The question is which biaxial strain in the (10-10) plane brings the volume per atom of MgCdSn2O6 (R3) to 12.25 Å³, within 0.02 Å³. Calculations with PBEsol in VASP answer it. Runs are possible only at -0.75, 0, +0.75 and +1.5 %.

At +1.5 %, the first result is 12.36 Å³. So far the result is too high. Since stretching a crystal usually gives it more volume, the next setting is 0 %. It gave 12.13 Å³. A straight line through the last two runs reaches the target near +0.78 %. The nearest available setting is +0.75 %. It gives 12.24 Å³. This matches the target within the tolerance. The search ends here.